Question: at which biaxial strain in the (0001) plane does the minimum direct gap of Ga3AlN4 (P3m1) reach 2.372 eV, within 0.020 eV? Calculations with PBE+D3(BJ) in ABINIT are used to answer it. All calculations start from structures relaxed earlier with PBEsol. For this search, runs are limited to 0, +1, +2 and +3 %.

A first calculation at +2 % gives 2.182 eV. The value is too low. With a single run the direction is unknown, so a second run follows at +3 %, giving 2.029 eV.

A straight line through the last two runs reaches the target at about +0.8 %. The nearest available setting is +1 %, which gives 2.332 eV. The value approached the target but did not reach it. The next setting, 0 %, lies further on and gives 2.385 eV. This is within the tolerance of the target, and the search stops after four runs.